## Which of the crystals that contain sodium has the Young's modulus we want

We have 13 crystals that contain sodium and want one whose Young's modulus is 52 GPa, give or take 2 GPa. We calculate the Young's modulus for one candidate after another with PBEsol in VASP 6.6.1.

The table below collects the formation energy of each candidate, as earlier calculations give it.

| candidate | formation energy (eV/atom) |
|---|---|
| NaZn2TlF6 (Pmm2) | -2.266 |
| NaLi7Se4 (P-43m) | -1.207 |
| NaLaMg4As4 (P2/m) | -0.826 |
| NaLi5S3 (Imm2) | -1.276 |
| Na2Zn2SeC (P4mm) | -0.001 |
| NaTaO3 (cubic perovskite) | -2.710 |
| KNaAl2Te4 (I422) | -0.697 |
| NaLiNb2O6 (C2/c) | -2.603 |
| NaTa3O8 (Pmmn) | -2.793 |
| Na4SrSe2I2 (P4/mmm) | -1.263 |
| NaHO (Pbcm) | -1.372 |
| Na2AuSn (F-43m) | -0.267 |
| BaNaAs (P-6m2) | -0.718 |

If we look at earlier results for crystals that contain sodium, a higher formation energy mostly comes with a lower Young's modulus. We choose the next candidate with that in mind.

1. We begin with Na4SrSe2I2 and get 15 GPa.
2. That is too low, so we pick a crystal with a lower formation energy: NaHO, at -1.372 eV/atom, which gives 51 GPa.

Here we find it: this is the crystal we are after.